Share of Se replaced by P as a means to set the lattice parameter a of PtTeSe (P3m1)

For PtTeSe (P3m1), the lattice parameter a is to reach 3.898 Å, within 0.001 Å. The share of Se replaced by P needed for this is found with PBE+D3(BJ) calculations in the unnamed plane-wave code. The available runs are limited to 0, 11.11, 16.67 and 25 %.

A first run is made at 11.11 %. The result is 3.913 Å. The result is too high, but one run cannot show which way to move. A second run at 16.67 % gives 3.904 Å. This is closer, but still short of the target. The next run goes on to 25 %. It gives 3.898 Å. This is within the tolerance. The search ends here.